Memo: formation energy requirement and candidate selection among crystals of space group P-3m1

Target: a formation energy of -0.40 eV/atom, within 0.09 eV/atom, among 9 crystals of space group P-3m1. Each candidate is calculated in turn with PBE in SIESTA. Already available for all candidates is the mean atomic mass, shown below.

```
candidate    mean atomic mass (u)
Ba2SrZr3O9                     52
Ca2Li2Mg2O5                    20
Ta2WC3                         97
Nb4BPS2                        60
CaZn2N2                        40
Sr2Li2Mg2O5                    29
Ba2Li2Mg2O5                    38
Ir2Si3                         94
AuPtSn2                       157
```

Earlier results for crystals of space group P-3m1 show that those with a higher mean atomic mass mostly have a higher formation energy. This guides the choice of candidates.

Run 1: AuPtSn2, with -0.26 eV/atom.

The value is above target. A lower mean atomic mass should help, so Ta2WC3 (mean atomic mass 97 u) was run next and gives -0.39 eV/atom.

That matches the target of -0.40 eV/atom, and the search ends after two runs.